## Adjustment of biaxial strain in the (10-10) plane to obtain a given maximum zone-centre phonon frequency without LO shift in PtIr (R-3m)

At which biaxial strain in the (10-10) plane does the maximum zone-centre phonon frequency without LO shift of PtIr (R-3m) come to 219.20 cm⁻¹, within a tolerance of 2.00 cm⁻¹? This is established through calculations with PBEsol using VASP. For this purpose, computations are limited to the values -1.5, 0, +1.5 and +3 %.

A first calculation is carried out at 0 % and returns 204.76 cm⁻¹. The result lies below the target. Since one run alone does not show which way to go, a further calculation follows at +3 %. It yields 174.80 cm⁻¹. A straight line through the last two runs reaches the target at about -1.4 %. The nearest available setting is -1.5 %, which gives 218.37 cm⁻¹. With this result the target of 219.20 cm⁻¹ is met within the tolerance, and the search is complete.

The runs described above are listed in the following table in the order in which they were carried out.

| strain (%) | max. phonon at Γ, no LO shift (cm⁻¹) |
|---|---|
| 0 | 204.76 |
| 3 | 174.80 |
| -1.5 | 218.37 |